There are 11 crystals that contain gallium to choose from, and the goal is an elastic constant C12 of 27.5 GPa within 1.0 GPa. Candidates are calculated in turn with r2SCAN+D3(BJ)-ATM in the unnamed code.

Earlier calculations already provide the volume per atom of all candidates:

| candidate | volume per atom (Å³) |
|---|---|
| GaAlAs2 (P-4m2) | 22.576 |
| Ga3InTe2Se2 (P3m1) | 28.829 |
| GaTe (P6_3/mmc) | 30.700 |
| Ga2SbAs (P3m1) | 25.484 |
| Ga3InTeSe3 (P3m1) | 27.408 |
| GaSe (P6_3/mmc) | 24.772 |
| GaBPN (P3m1) | 11.699 |
| GaS (R-3m) | 21.745 |
| Ga3Sb2As (I-4m2) | 26.414 |
| Ga3Sb2P (I-4m2) | 25.450 |
| AlGa2As2P (P3m1) | 21.723 |

For crystals that contain gallium, earlier results link a larger volume per atom to a lower elastic constant C12 in most cases. This is used to pick the next candidate. For GaSe, the first candidate, the result is 26.4 GPa. Since the value falls short, a candidate with a smaller volume per atom comes next. That is GaAlAs2 (22.576 Å³), which gives 27.0 GPa. The value is acceptably close to 27.5 GPa, which makes this crystal the answer.